## The biaxial strain in the (001) plane that gives LiZrCuS3 (Cmcm) a chosen density

At which biaxial strain in the (001) plane does the density of LiZrCuS3 (Cmcm) reach 3.74 g/cm³? A deviation of 0.01 g/cm³ is allowed. The runs use PBE in VASP 6.6.1. The settings at which a calculation may be performed are restricted to 0, +0.75, +1.5 and +2.25 %.

A first calculation at 0 % gives 3.88 g/cm³. So far the result was too high. It is known that stretching a crystal usually lowers its density. That pointed to +0.75 % as the next setting. The run gave 3.83 g/cm³. A straight line through the last two runs reaches the target at about +2.10 %. The nearest available setting is +2.25 %. It gives 3.74 g/cm³. The target is met within the tolerance. That ends the search after three runs.